CoNiC2O6 (R-3): setting the strain normal to the plane by means of the biaxial strain in the (10-10) plane

Which biaxial strain in the (10-10) plane brings the strain normal to the plane of CoNiC2O6 (R-3) to -1.08 %, within 0.10 %, was established by successive PBE calculations with VASP 6.6.1. Only the settings -1.6, -0.8, +0.8 and +1.6 % can be examined, as the runs are restricted to these values.

The first calculation, at -1.6 %, gives 1.18 %. Because a crystal that is stretched in a plane usually gets thinner across it, a result that is too high points to the side of the range where +0.8 % lies, and the run at that setting gave -0.57 %. The straight line connecting the two latest results crosses the target at about +1.50 %, and the nearest available choice, +1.6 %, gives -1.11 %. This lies within the tolerance, and the search ended there.